At what biaxial strain in the (0001) plane does the density of YAlO3 (R-3c) come to 5.278 g/cm³, within a tolerance of 0.009 g/cm³? Calculations with r2SCAN in VASP are used to find out. Calculations for this entry are available only at 0, +0.75, +1.5 and +2.25 %.

At 0 %, the starting point, the calculation yields 5.395 g/cm³.

So far the result is too high. It is known that stretching a crystal usually lowers its density, so +1.5 % is the natural next step, and it gives 5.274 g/cm³.

This meets the target of 5.278 g/cm³ within the tolerance, and the search is complete.